# Search for a chosen Young's modulus among crystals of space group R-3m

Which of 9 crystals of space group R-3m has a Young's modulus of 91.3 GPa, within 6.0 GPa? The Young's modulus is calculated for one candidate at a time, with PBEsol in VASP. Earlier calculations give the volume per atom of each candidate. The table below lists them.

| candidate | volume per atom (Å³) |
|---|---|
| InTlS2 | 23.433 |
| Mg6AsP3 | 21.871 |
| Pb5TeSe4 | 29.351 |
| Hf2Al3Rh | 16.418 |
| LiTiS2 | 15.313 |
| Sc3Zn2GaO8 | 11.462 |
| Al2AsP | 17.028 |
| MgZnO2 | 9.542 |
| CaPbTe2 | 32.637 |

The search was guided by earlier results for crystals of space group R-3m. In these, the Young's modulus is mostly lower where the volume per atom is larger. MgZnO2 is calculated first. Its Young's modulus comes out as 221.3 GPa. The result is above the target. So the next candidate has a larger volume per atom: InTlS2, at 23.433 Å³. It gives 65.8 GPa. The last two results define a straight line. It reaches the target near a volume per atom of 21.155 Å³. Mg6AsP3, with 21.871 Å³, is closest. It yields 93.1 GPa. This crystal is the one sought. The search needed three runs in total.